Searching films with (11-20) faces for a given ionisation energy

The task is to find, among 12 films with (11-20) faces, one whose ionisation energy is 4.82 eV within 0.07 eV. The ionisation energy comes from PW91 calculations in SIESTA, run for one candidate at a time. The band gap of each candidate is already known from earlier calculations:

| candidate | crystal structure | film | band gap (eV) |
|---|---|---|---|
| MgZnSe2(11-20) | – | 8 Å, Se at the surface | 2.3 |
| Si(11-20) | P6_3/mmc | 9.5 Å, H-capped | 1.4 |
| Sc2Ga5In3N10(11-20) | – | 8 Å, Sc at the surface | 1.4 |
| ZnCdTe2(11-20) | R3m | 6.8 Å | 1.7 |
| In2PN(11-20) | P3m1 | 7.8 Å | 0.7 |
| LaCuNCl(11-20) | R3m | 8.0 Å | 1.9 |
| Al2Ga5In3N10(11-20) | – | 8 Å, Al at the surface | 1.1 |
| MgTe(11-20) | wurtzite | 11.4 Å | 2.7 |
| SiGe2Pb3(11-20) | P3m1 | 4.5 Å | 0.4 |
| SiPbC2(11-20) | P3m1 | 3.4 Å | 0.5 |
| Mg2TeS(11-20) | – | 9 Å, S at the surface | 2.8 |
| GaInN2(11-20) | – | 8 Å, In at the surface | 0.8 |

Among films with (11-20) faces, a larger band gap has mostly gone with a higher ionisation energy in earlier results, so the next candidate is chosen accordingly.

First up is In2PN(11-20). Its ionisation energy comes out at 5.26 eV.

The last result lies above the target. Going to a smaller band gap, the choice is SiGe2Pb3(11-20) with 0.4 eV, giving 4.33 eV.

A linear estimate from the last two points places the target near a band gap of 0.6 eV. The nearest candidate left is SiPbC2(11-20) (0.5 eV), which gives 4.82 eV.

This is close enough to 4.82 eV, and the search ends here after three runs.